# Tuning the effective hole mass of SnS2 (single layer) by biaxial strain in its plane

I need the biaxial strain in its plane at which SnS2 (single layer) has an effective hole mass of 0.483 mₑ, with a tolerance of 0.004 mₑ. To find it I ran GLLB-SC calculations in GPAW at several settings. All structures used here had already been relaxed with r2SCAN. The settings open to me are -2.4, -1.2, 0, +1.2 and +2.4 %. Nothing in between can be run.

A first calculation at 0 % yields 0.504 mₑ. That is too high, and one run does not tell me which direction to go, so I tried +2.4 % next. It gives 0.561 mₑ. A straight line through the last two runs reaches the target at about −0.9 %. The nearest available setting is −1.2 %, which gives 0.486 mₑ. The result is within tolerance of the target, so no further runs are needed. Total: three runs.